# Finding the biaxial strain in the (001) plane at which NbWMoSi6 (Fmm2) reaches a target density

This section seeks the biaxial strain in the (001) plane that brings the density of NbWMoSi6 (Fmm2) to 7.399 g/cm³, within 0.010 g/cm³. The calculations are done with PET-MAD-S 1.6 in UPET 0.3.1. Within this work, runs are possible at -0.8, 0, +0.8 and +1.6 % and at no other settings.

At 0 %, the first run yields 7.304 g/cm³.

It is known that stretching a crystal usually lowers its density. With the present value too low, the next run therefore uses −0.8 %, which yields 7.403 g/cm³. Since this result is close enough to the target of 7.399 g/cm³, the search ends.